## The band gap of crystals that contain indium and a search for a target value

I have 10 crystals that contain indium to choose from and want one with a band gap of 0.64 eV, within 0.10 eV. The band gap is calculated with HSE06 in VASP, candidate by candidate. The crystal structures used here had already been relaxed with PBE.

The mean atomic mass of each candidate is already known and is listed below.

| candidate | mean atomic mass (u) |
|---|---|
| In2BiSb (R3m) | 140.09 |
| GaIn3Sb2As2 (P-4m2) | 100.94 |
| Ga2InBiAs2 (P3m1) | 102.18 |
| ScAlInN3 (P3m1) | 38.13 |
| LiInTe2 (R3m) | 94.24 |
| AlGaIn6Te7S (Cm) | 106.93 |
| Al3InSb2As2 (Pmm2) | 73.64 |
| GaIn2BiO6 (R3) | 60.43 |
| AlGaInN3 (P3m1) | 42.26 |
| Rb2InAuBr6 (Fm-3m) | 96.22 |

Within crystals that contain indium, the earlier data show that a higher mean atomic mass usually means a smaller band gap. This guides which crystal I look at next. First I calculate ScAlInN3, which gives 2.90 eV. Since the value is too high, I choose a crystal with a higher mean atomic mass, namely Rb2InAuBr6 at 96.22 u. Its result is 0.00 eV. A straight line through the last two results puts the target at a mean atomic mass of about 83.40 u. Of the crystals left, Al3InSb2As2 comes nearest, with 73.64 u, and it gives 1.08 eV. A linear estimate based on the last two results points to a mean atomic mass of about 82.84 u. With 94.24 u, LiInTe2 is the closest candidate left. It gives 0.65 eV. So this is the crystal the search was after, and I stop here.